Density of Fe2Si (P-3m1) as a function of share of Fe replaced by Co

Target: a density of 7.58 g/cm³ for Fe2Si (P-3m1), within 0.02 g/cm³. Setting: share of Fe replaced by Co. Method: PBEsol in the unnamed plane-wave code. For this, the options are 0, 50, 75 and 100 %, with nothing outside that list.

First up is 100 %, giving 7.83 g/cm³. Run one used an extreme setting, and its value was too high. That leaves settings on one side only, and 75 % comes next, giving 7.58 g/cm³. This is close enough to 7.58 g/cm³, and the search ends.